The target was a maximum zone-centre phonon frequency without LO shift of 544 cm⁻¹, with a tolerance of 20 cm⁻¹, and the candidates were 14 crystals that contain molybdenum. Each run used PET-OMat-S in UPET 0.3.1 and covered a single candidate. Each candidate's volume per atom had been calculated earlier. The values were as follows.

\begin{tabular}{lrr}
\hline
candidate & structure & volume per atom (Å³) \\
\hline
Ga12Mo & Im-3 & 17.6 \\
Zr3MoN4 & Cmmm & 11.6 \\
W3MoO12 & I4mm & 14.3 \\
AgMo & CsCl type & 16.6 \\
ZrMo2CN2 & I4/mmm & 11.0 \\
K4PtMoF12 & R-3m & 17.5 \\
CrMo3N4 & P-3m1 & 9.7 \\
FeMoSi2 & P2\_1 & 12.9 \\
CrAl8Mo & C2/m & 15.0 \\
MoGe2 & I4/mmm & 15.4 \\
W3Mo2Si10 & C2/m & 13.6 \\
HfMo2 & cubic Laves & 18.1 \\
CoMo2 & I4/mcm & 14.0 \\
TiCrMo2B4 & Amm2 & 9.9 \\
\hline
\end{tabular}

Among crystals that contain molybdenum, earlier results showed that the maximum zone-centre phonon frequency without LO shift was mostly lower where the volume per atom was larger. The search followed this trend.

We began with HfMo2 and obtained 340 cm⁻¹. The value lay below the target, so the search moved to a smaller volume per atom. For MoGe2, with 15.4 Å³, the calculation gave 242 cm⁻¹. The result for MoGe2 moved away from the target, against the rule of thumb, so volume per atom was not all that counted. The search went on. Since the value was below the target, the search moved to a smaller volume per atom with Zr3MoN4, at 11.6 Å³, which gave 530 cm⁻¹. This crystal fell within the tolerance, so the search was complete after three runs.